Ionisation energy as a criterion for choosing among films that contain gallium

Among 12 films that contain gallium, one is sought whose ionisation energy equals 6.23 eV to within 0.06 eV. Candidates are calculated in turn with PBE0@PBE, using GPAW. The crystal structures had previously been relaxed with PBEsol, and these calculations were made on the relaxed structures.

The band gap of each candidate, known from earlier calculations, is listed in the table below.

| candidate | crystal structure | film | band gap (eV) |
|---|---|---|---|
| Ga2BN3(10-10) | – | 8 Å, B at the surface | 4.03 |
| Al2GaIn3As3P3(010) | Cm | 12.3 Å | 2.42 |
| GaN(11-20) | wurtzite | 11.1 Å | 3.78 |
| GaIn2P3(11-20) | P3m1 | 4.1 Å | 3.19 |
| AlGaB2N4(11-20) | P3m1 | 7.2 Å | 4.15 |
| Ga5InAs6(010) | Cm | 12.2 Å | 2.11 |
| Ga2O3(100) | C2/m | 11.9 Å | 4.73 |
| AlGa2AsP2(11-20) | P3m1 | 9.8 Å | 2.15 |
| Ga5As2P3(110) | – | 10 Å, As at the surface | 2.05 |
| GaAlAs2(010) | Pmc2_1 | 20.8 Å | 2.50 |
| Ga5SbAs2P2(010) | Cm | 4.0 Å | 2.92 |
| Ga3InP4(010) | Cm | 7.8 Å | 2.60 |

For films that contain gallium, previous results indicate that the ionisation energy is mostly higher where the band gap is larger. The choice of the next candidate is based on this trend.

AlGa2AsP2(11-20) is calculated first and gives 6.09 eV. This is too low, so a crystal with a larger band gap is taken next: Al2GaIn3As3P3(010), whose band gap is 2.42 eV. It gives 5.95 eV. This runs counter to the guiding tendency: Al2GaIn3As3P3(010) is further from the target than before. The band gap accounts for the result only in part, and the search continues. A larger band gap is called for, as the last value was too low. For Ga3InP4(010), with a band gap of 2.60 eV, the calculation gives 6.09 eV. A straight line through the last two results places the target at a band gap of about 2.78 eV. Of the remaining candidates, Ga5SbAs2P2(010) comes nearest (2.92 eV), and it gives 5.98 eV. The outcome for Ga5SbAs2P2(010) departs from what the band gap would suggest, moving away from the target. With this in mind, the search is continued. As the result falls short of the target, the next candidate should have a larger band gap. GaIn2P3(11-20), with 3.19 eV, gives 6.22 eV. The search thus ends with this crystal, whose value matches the target of 6.23 eV within the tolerance.